### Matching a target electron affinity within films that contain sulfur

Which of 14 films that contain sulfur has an electron affinity of 3.968 eV, within 0.090 eV? We calculate the electron affinity one candidate at a time with WC in GPAW. The crystal structures come from an earlier relaxation with PBE.

The candidates and their band gaps, known from earlier calculations, appear in the table.

| candidate | crystal structure | film | band gap (eV) |
|---|---|---|---|
| Cd2SeS(11-20) | R3m | 8.6 Å | 1.4 |
| ZnS(10-10) | wurtzite | 10.0 Å | 2.2 |
| Ti3S2O4(001) | – | 7 Å, S at the surface | 1.0 |
| BiS2(001) | C2/m | 22.0 Å | 1.1 |
| Cd2HgSeS2(11-20) | P3m1 | 6.4 Å | 1.3 |
| SnS2(110) | Fd-3m | 7.9 Å | 0.9 |
| Mg3Si3S2O7(001) | – | 7 Å, S at the surface | 1.7 |
| CaSO4(110) | F-43m | 9.1 Å | 4.2 |
| In2CS(11-20) | R3m | 5.8 Å | 0.4 |
| Li3PSe2S2(100) | P-42_1m | 15.4 Å | 1.8 |
| GaAuTeS(11-20) | R3m | 8.5 Å | 1.1 |
| PbS(110) | rock salt | 4.2 Å | 1.7 |
| Zn2SeS(11-20) | R3m | 5.9 Å | 2.2 |
| SnPb2SeS2(11-20) | P3m1 | 8.5 Å | 1.0 |

The choice follows a trend from earlier results for films that contain sulfur: where the band gap is larger, the electron affinity is mostly smaller.

1. Our first calculation, for Cd2SeS(11-20), yields an electron affinity of 4.456 eV.
2. We are above the target and move to a larger band gap: Li3PSe2S2(100), at 1.8 eV, yields 4.118 eV.
3. To bring the value down, we take ZnS(10-10), a crystal with a larger band gap of 2.2 eV. The result is 3.937 eV.

With this result the crystal matches 3.968 eV, and the search stops after three runs.